**Finding a target formation energy among crystals of three elements**

Finding which of the 15 crystals of three elements has a formation energy of -2.2799 eV/atom, within 0.1000 eV/atom, meant calculating the candidates one after the other, which I did with MACE-MPA-0 in MACE 0.3.16.

Each candidate's mean nearest-neighbour distance was already available from earlier calculations, and the table below lists them.

```
candidate   structure  mean nearest-neighbour distance (Å)
K3BrCl2         P-6m2                                3.246
Mg3TeO6           R-3                                1.973
MoSiGe             Cm                                2.615
BaGeO3     P2_12_12_1                                1.945
AlSi2O6          C222                                1.634
TiGa5Co        P4/mmm                                2.526
La3ScO6            Cm                                2.225
Hf2AlC           Imm2                                2.283
Ti4CuAg        P4/mmm                                2.773
GaAgO2          I-42d                                2.010
NiAuSn2         P-31m                                2.690
Al3SbP2          P3m1                                2.417
NaHO             Pbcm                                1.447
Zr5Sb3As     P6_3/mcm                                2.855
MgSb2O5          Cmcm                                2.059
```

Since earlier results for crystals of three elements show that a larger mean nearest-neighbour distance mostly comes with a higher formation energy, I let this guide the choice. The search began with Hf2AlC, at -0.2217 eV/atom. Being too high, the result pointed to a crystal with a smaller mean nearest-neighbour distance. That was AlSi2O6, at 1.634 Å, with a result of -2.7354 eV/atom. A linear estimate from the last two results gives a mean nearest-neighbour distance of roughly 1.752 Å, so I took BaGeO3, the nearest of those left at 1.945 Å, and got -2.4355 eV/atom. The last two results, joined by a straight line, point to a mean nearest-neighbour distance of about 2.106 Å. Among the remaining crystals MgSb2O5 is closest, with 2.059 Å, and it gave -1.7268 eV/atom. From a straight line through the last two results I estimated a mean nearest-neighbour distance of about 1.970 Å, and Mg3TeO6, at 1.973 Å, was the closest one still untried. Its result was -2.2978 eV/atom. That makes this crystal the one being looked for, and the search stops here.